This search covers 10 crystals of two elements. It seeks a Debye temperature of 119 K (tolerance 10 K) and calculates it with PET-OMat-S in UPET for one candidate at a time. Earlier calculations give the following volume per atom for the candidates.

| candidate | volume per atom (Å³) |
|---|---|
| AlNi (R-3m) | 12.556 |
| ScTe (NiAs type) | 25.982 |
| CoCu (WC type) | 11.347 |
| HfAg3 (P6_3/mmc) | 18.888 |
| PrTl3 (Cu3Au type) | 28.872 |
| FeAu7 (Fm-3m) | 17.432 |
| TaW4 (Fmmm) | 16.512 |
| Mo3N2 (R3m) | 11.293 |
| Al4Te3 (R-3m) | 24.794 |
| Zr10Pb7 (P-31m) | 23.858 |

Earlier results show a pattern for crystals of two elements. Those with a larger volume per atom mostly have a lower Debye temperature, which guides the next pick. For ScTe, the first candidate, the result is 268 K. That is too high, so a crystal with a larger volume per atom is next: PrTl3, at 28.872 Å³. It gives 123 K. This is the crystal that was sought, and the search ends.